Setting the volume per atom of La2AlNiO6 (P4/mmm) through the choice of biaxial strain in the (001) plane

The aim is the biaxial strain in the (001) plane that brings the volume per atom of La2AlNiO6 (P4/mmm) to 11.260 Å³, within 0.010 Å³. Calculations with SevenNet-0 in SevenNet answer this. Runs exist for -1, -0.5, 0, +0.5 and +1 % and for no other setting.

The first run, at 0 %, gives 11.384 Å³. −1 % is chosen next because the value is too high and stretching a crystal usually gives it more volume. It gives 11.264 Å³. The result matches the target of 11.260 Å³ within tolerance, and no further runs are needed.